The problem is to find the biaxial strain in its plane at which the mean nearest-neighbour distance of Ta2PdS6 (single layer) reaches 2.428 Å, within 0.001 Å. Calculations with PBE in CP2K 2026.2 are used to answer it. The admissible settings for a run are 0, +0.5, +1 and +1.5 %. No other values can be treated.

We begin at 0 %, which yields 2.420 Å. Because stretching a crystal usually moves its atoms apart, a result that is too low tells us on which side of the current setting to look. The next run uses +1 % and yields 2.428 Å. The value 2.428 Å, found at +1 %, satisfies the condition, and the search is complete after two runs.